Using PySCF 2.15.1 with B3PW91, we locate the strain along [110] under uniaxial stress at which Al4SbAsP2 (P-42m) reaches a minimum direct gap of 1.48 eV to within 0.02 eV. We relax all crystal structures with PBE before these calculations. The available settings are limited to -3.6, -2.4, -1.2 and 0 %.

A first run at −3.6 % gives a value of 1.37 eV. The result at the extreme setting lies below the target, which leaves settings on a single side. Of these, −2.4 % is the next to run, and it returns 1.49 eV. The result meets the target of 1.48 eV within the tolerance, so the search stops after two runs.